Finding the biaxial strain in the (001) plane that gives Nb2AsP (Pc) a wanted mean nearest-neighbour distance

Question: at what biaxial strain in the (001) plane is the mean nearest-neighbour distance of Nb2AsP (Pc) equal to 2.5567 Å, within 0.0010 Å? Method: PET-OMat-S calculations with UPET 0.3.1. The choice is limited to -2.25, -1.5, -0.75 and 0 %, the only settings at which runs can be made.

The first run, at −1.5 %, gives 2.5653 Å. The current value is too high. Since stretching a crystal usually moves its atoms apart, we choose −2.25 %, and the result is 2.5562 Å. That is close enough to the target of 2.5567 Å, and we are done after two runs. For exactly 2.5567 Å, interpolation between the runs gives about −2.209 %.